Control of the lattice parameter b of Al7As4P3 (C2) by the share of As replaced by Sb

Calculations with PBE in GPAW locate the share of As replaced by Sb at which the lattice parameter b of Al7As4P3 (C2) comes to 5.841 Å, accepting a deviation of 0.010 Å. We compute this quantity only at 0, 25, 50, 75 and 100 %.

The search begins at 25 %, which yields 5.707 Å. This lies below the target, and one point cannot show how the value changes, so a second run follows at 75 %. It gives 5.846 Å. The result meets the tolerance, and no further runs are needed.